rev-vdW-DF2 calculations in VASP 6.6.1, one candidate at a time, seek a change in volume per atom of 1.38 % (within 0.10 %) among 13 point defects in crystals that contain tungsten. Earlier calculations provide the distance to the site's neighbours of every candidate, listed below.

| candidate | crystal structure | defect | mean distance to neighbours (Å) |
|---|---|---|---|
| NbWMo2Se8 | P-6m2 | Bi-doped, cell of 36 atoms | 2.89 |
| NbWSe4 | P-3m1 | Cr-doped, cell of 36 atoms | 2.48 |
| CrWSe2S2 | P3m1 | As-doped, cell of 24 atoms | 2.44 |
| W4TeSe7 | P3m1 | I-doped, cell of 36 atoms | 2.81 |
| W2TeSe3 | P3m1 | 16.7% Cl | 2.61 |
| W2Te3S | P3m1 | Cl-doped, cell of 24 atoms | 2.56 |
| ZrWTe2Se2 | P3m1 | Ga-doped, cell of 24 atoms | 2.77 |
| ReW2MoSe8 | Pmm2 | P-doped, cell of 24 atoms | 2.44 |
| WMoSe4 | Pmma | I-doped, cell of 24 atoms | 2.79 |
| WSeS | P3m1 | P-doped, cell of 36 atoms | 2.44 |
| NbReW2S8 | Pmm2 | Mo-doped, cell of 24 atoms | 2.42 |
| TaWTe2Se2 | P3m1 | 12.5% I | 2.77 |
| NbW3Se6S2 | P3m1 | Br-doped, cell of 36 atoms | 2.64 |

In earlier results for point defects in crystals that contain tungsten, the change in volume per atom is mostly larger where the distance to the site's neighbours is larger. Candidates are chosen accordingly.

The first candidate is Br-doped NbW3Se6S2, with a change in volume per atom of -0.75 %. This is too low, so a crystal with a larger distance to the site's neighbours comes next: Bi-doped NbWMo2Se8, with 2.89 Å. It gives 1.34 %. This crystal meets the target 1.38 % within the tolerance and ends the search after two runs.